## Finding the pressure that gives Ti8CN3 (C222) the mean nearest-neighbour distance we want

We want the pressure at which the mean nearest-neighbour distance of Ti8CN3 (C222) reaches 2.066 Å, within 0.002 Å, and we find it with GFN1-xTB calculations in tblite. We can only run calculations at 0, 4, 8 and 12 GPa, so those are the settings we have to work with.

Running first at 0 GPa, we get 2.078 Å. Right now we are too high. Here the physics helps: pressure usually brings the atoms closer together. That points us to 8 GPa, which gives 2.054 Å. If we draw a straight line through the last two points, it reaches the target near 4.0 GPa. We run the closest available setting, 4 GPa, and get 2.065 Å. That falls inside the tolerance around the target, and we are done after three runs.

Below, the runs appear in the order we made them, each one as described above.

| pressure (GPa) | mean nearest-neighbour distance (Å) |
|---|---|
| 0 | 2.078 |
| 8 | 2.054 |
| 4 | 2.065 |